To determine the pressure that gives TaW2Mo2C5 (P3m1) a lattice parameter c of 14.290 Å (within 0.003 Å), I performed calculations with PET-OMat-S in UPET. Calculations are available only at the following settings: 0, 1.5, 3, 4.5 and 6 GPa.

A first calculation at 4.5 GPa yields 14.242 Å. The search has so far produced a value that is too low. As pressure usually shortens the lattice parameters, the setting to try next is 3 GPa. Its result is 14.258 Å. On a linear estimate from the last two runs, the target lies at about 0.0 GPa. The next run was therefore at 0 GPa, which is as close as the settings allow, and it gives 14.291 Å. The result falls within the tolerance, and three runs were enough to reach it.